Which pressure gives Ni8SiGe3 (P-6m2) a lattice parameter a of 3.932 Å, allowing 0.003 Å? The answer comes from calculations with r2SCAN, run in VASP. Runs can only be done at 0, 4, 8 and 12 GPa. Nothing in between is available.

The search begins at 0 GPa, with a result of 3.952 Å.
We know that pressure usually shortens the lattice parameters. With the value so far too high, the next setting to try is 4 GPa. It gives 3.931 Å.
This meets the tolerance, which ends the search after two runs.